### Selecting one of the crystals that contain arsenic by its lattice thermal conductivity at 300 K

In this exercise, the lattice thermal conductivity at 300 K of 16 crystals that contain arsenic is calculated candidate by candidate with PBEsol in VASP, until one is found at 20.8 W/(m K) within 1.0 W/(m K). The transverse speed of sound of each candidate is known from earlier calculations and is listed in the following table.

```
candidate   structure  transverse speed of sound (km/s)
BAs          wurtzite                              4.98
AlTlAsP           R3m                              2.37
Al3As2P         I-4m2                              3.55
Al2GaSb2As      I-4m2                              2.67
Al3AsP2         I-4m2                              3.92
Al4As3P         I-42m                              3.47
AlAsO4            I-4                              2.51
AlIn2AsP2       I-4m2                              2.74
Al4AsP3         P-4m2                              4.03
GaAl3As4        I-42m                              3.14
CaBe2As2        P-3m1                              3.48
Ca3AsCl3        Pm-3m                              3.16
Al2InAs3        I-4m2                              2.78
AlGa2InAs4      P-4m2                              2.72
AlIn2SbAs2         Cm                              2.29
AlInAsP          P3m1                              2.81
```

Among crystals that contain arsenic, a higher transverse speed of sound has mostly gone together with a higher lattice thermal conductivity at 300 K in earlier results. We use this tendency to choose among the candidates. We begin with Al4As3P, for which the calculation gives 43.8 W/(m K). The result exceeds the target. We therefore turn to GaAl3As4, whose transverse speed of sound is lower at 3.14 km/s, and obtain 38.8 W/(m K). As the result is too high, we proceed to AlInAsP, whose transverse speed of sound of 2.81 km/s is lower. The calculation gives 30.4 W/(m K). Joining the last two results by a straight line, we expect the target at a transverse speed of sound of roughly 2.43 km/s. Among the candidates left, AlTlAsP (2.37 km/s) is nearest, and its result is 16.0 W/(m K). A straight line through the last two results puts the target at a transverse speed of sound of about 2.52 km/s. Of the remaining candidates, AlAsO4 comes nearest (2.51 km/s), and it gives 6.9 W/(m K). The result for AlAsO4 has moved away from the target, contrary to the rule of thumb. Evidently the transverse speed of sound is not all that determines the outcome. The search continues. As the result is too low, we proceed to Al2GaSb2As, whose transverse speed of sound of 2.67 km/s is higher. The calculation gives 20.5 W/(m K). The value is within the tolerance of the target, and this crystal is the one sought.